Using UPET at the PET-OMAD-S level, we search for the share of Pb replaced by Cd at which the longitudinal speed of sound of PbSe (rock salt) equals 3.04 km/s within 0.03 km/s. The set of settings at which runs were possible comprises 0, 25, 50 and 75 % and no others.

An initial calculation at 25 % yields 3.19 km/s.

The value lies above the target. To establish the direction of change, a second run at 0 % is made, giving 3.03 km/s. The value thus meets the target of 3.04 km/s within the stated tolerance, and the search ends here after two runs.